For 12 crystals that contain hafnium I look for a formation energy of −1.5289 eV/atom, allowing 0.0600 eV/atom. The formation energy is calculated in Quantum ESPRESSO with PBEsol, one candidate after another. The mean nearest-neighbour distance of each candidate is known from earlier calculations and is listed below.

| candidate | structure | mean nearest-neighbour distance (Å) |
|---|---|---|
| Hf2NbN3 | I4/mmm | 2.193 |
| HfWN2 | P-3m1 | 2.206 |
| Zr2HfAl3Ni3 | Amm2 | 2.551 |
| HfTiSiGe | Pmm2 | 2.664 |
| Zr2HfN3 | Cmcm | 2.248 |
| HfSi2GeO8 | C222 | 1.819 |
| Hf2N | rutile | 2.212 |
| HfCoNi2Si4 | Pm | 2.317 |
| Hf2TeN2 | Immm | 2.293 |
| Hf3Nb2WN6 | Cmmm | 2.201 |
| Zr2Hf2CN3 | R-3m | 2.256 |
| HfVMn | Imma | 2.611 |

Earlier results for crystals that contain hafnium show that those with a larger mean nearest-neighbour distance mostly have a higher formation energy, and I use this to guide the choice.

A first calculation, for Zr2HfN3, gives a formation energy of −1.9661 eV/atom. Since the result lies below the target, I choose a candidate with a larger mean nearest-neighbour distance. It is HfCoNi2Si4 (2.317 Å), and the result is −0.5193 eV/atom. From the last two results, a straight line points to a mean nearest-neighbour distance of about 2.269 Å. I take Zr2Hf2CN3, whose mean nearest-neighbour distance of 2.256 Å is the closest remaining, and get −1.7313 eV/atom. Drawing a straight line through the two latest results, I expect the target at a mean nearest-neighbour distance of roughly 2.266 Å. Among those left, Hf2TeN2, at 2.293 Å, is nearest, and I obtain −1.5369 eV/atom. This is the crystal I was looking for.